## Screening of crystals of space group P-6m2 for a chosen shear modulus

Calculations with r2SCAN+D3(BJ) (unnamed code) were run on one candidate after the other to find which of 10 crystals of space group P-6m2 has a shear modulus of 37.26 GPa, with a tolerance of 0.70 GPa.

Earlier calculations provide the volume per atom of each candidate, as given in the table below.

```
candidate	volume per atom (Å³)
NbMoS4	18.65
WMoSe4	20.49
Ga2SeS	23.03
HfMoS4	19.89
WTeSe	22.86
Ga2TeSe	27.38
WMoSe2S2	19.15
MoTeSe	22.81
GaSe	24.54
WMoTe2Se2	22.83
```

The choice of candidates was guided by earlier results for crystals of space group P-6m2, in which those with a larger volume per atom mostly show a lower shear modulus. The search opens with Ga2TeSe, whose shear modulus comes out at 18.28 GPa. Since the value falls short, a candidate with a smaller volume per atom comes next. That is WMoSe4 (20.49 Å³), which gives 37.74 GPa. This matches 37.26 GPa within the tolerance, and the search ends with this crystal.